### Searching crystals that contain tin for a target minimum direct gap

Using TASK in GPAW, the minimum direct gap was computed candidate by candidate to find, among 9 crystals that contain tin, one at 2.3 eV within 0.1 eV. The calculations were carried out on structures relaxed with r2SCAN.

Each candidate is listed below together with its known mean atomic mass.

```
candidate           mean atomic mass (u)
Rb2SnF6 (Fm-3m)                    44.85
Zn2GeSnO6 (R3)                     41.81
MgAg2SnSe4 (I-42m)                 84.33
SiSn (wurtzite)                    73.40
Si3Ge4Sn (Amm2)                    61.69
Mg2GeSnO6 (R3)                     33.59
SnO2 (Pbcn)                        50.24
SrAl2SnO6 (I-42m)                  35.63
NiSnO3 (R-3)                       45.08
```

Previous results on crystals that contain tin showed the mean atomic mass and the minimum direct gap mostly moving in opposite directions, those with a higher mean atomic mass having a smaller minimum direct gap. This guided the search.

1. First, 2.9 eV was obtained for Zn2GeSnO6.
2. As the result was too high, NiSnO3 followed, with a higher mean atomic mass of 45.08 u. It gave 2.3 eV.

The search among crystals ended here, as this candidate matched the target within the tolerance.